Which of 15 crystals of four elements has a Young's modulus of 25.52 GPa, within 3.00 GPa? We calculate the Young's modulus with PET-OMAD-S+D3(BJ) in UPET, one candidate at a time.

From earlier calculations we already know the volume per atom of every candidate, as the following table shows.

```
candidate     structure  volume per atom (Å³)
Y2GaInN4          P-42m                 15.19
W2Mo2TeSe7           Pm                 19.30
LiGaSeS            P2/c                 16.73
Si3GeSe4S4           P1                 22.10
In4SbAs2P         P-42m                 28.08
Al2Cu2SeS3           C2                 18.24
Si3Ge2SnN8           Pm                 11.73
Ga4In4As3P5        Amm2                 22.93
BiSbTeSe2          C2/m                 27.26
BiSb3Te2Se4         R3m                 26.84
Cs2Sn2Br3Cl3       P4mm                 34.42
Mo4TeSe4S3           Cm                 18.35
Al3AsPN            P3m1                 17.10
Al3GaInAs5           Pm                 23.15
Ga2In3AsP4         Imm2                 23.05
```

The choice is guided by earlier results for crystals of four elements, in which a larger volume per atom mostly goes with a lower Young's modulus.

We start with In4SbAs2P, which gives 63.66 GPa. The value is too high. Cs2Sn2Br3Cl3, whose volume per atom is larger at 34.42 Å³, comes next and gives 27.28 GPa. The result is within the tolerance, so this is the crystal we were looking for.